### FeB2 (Pnma): thickness of a film with (100) faces required for a given mean nearest-neighbour distance

This search determined the thickness of a film with (100) faces at which the mean nearest-neighbour distance of FeB2 (Pnma) equalled 1.8053 Å within 0.0020 Å, using MACE-MPA-0 in MACE 0.3.16. At no setting other than 4.8, 7.2, 9.6 and 11.9 Å was a run possible.

Starting at 7.2 Å, the calculation returned 1.7971 Å. The result fell short of the target, but one run alone did not indicate the direction. A second run at 11.9 Å gave 1.8114 Å.

Next came 9.6 Å, between 7.2 Å and 11.9 Å, whose results lay on either side of the target. It gave 1.8057 Å. With this value inside the tolerance, the search was complete after three runs.